We search 10 films with (111) faces for one with an ionisation energy of 3.54 eV, within 0.20 eV. One candidate at a time is calculated with HSE06@PBE in GPAW 26.7.0. Before these calculations, the structures had been relaxed with PBEsol, which is a different method.

From earlier calculations, the band gap of every candidate is already known:

```
candidate    crystal structure                              film  band gap (eV)
SrF2(111)             fluorite                            16.6 Å           8.50
C(111)                 diamond                   6.2 Å, H-capped           3.67
KNa3O2(111)                  –            13 Å, K at the surface           1.81
Si4H(111)                    –  13 Å, H-capped, H at the surface           1.60
PbF2(111)             fluorite                            10.2 Å           5.56
CaBrCl(111)                  –            8 Å, Br at the surface           6.24
Rb2Se(111)        antifluorite                             4.6 Å           2.43
CaICl(111)                   –             8 Å, I at the surface           5.59
SnF2(111)             fluorite                            10.0 Å           4.14
Si(111)                diamond                  18.8 Å, H-capped           1.44
```

To decide which candidate to try, we use what is known about films with (111) faces. Earlier results show that those with a larger band gap mostly have a higher ionisation energy.

The first calculation is for C(111) and gives 4.43 eV.

The result is above the target. The next choice is a crystal with a smaller band gap: Rb2Se(111), at 2.43 eV. It gives 3.63 eV.

This result is within the tolerance, so this is the crystal being sought.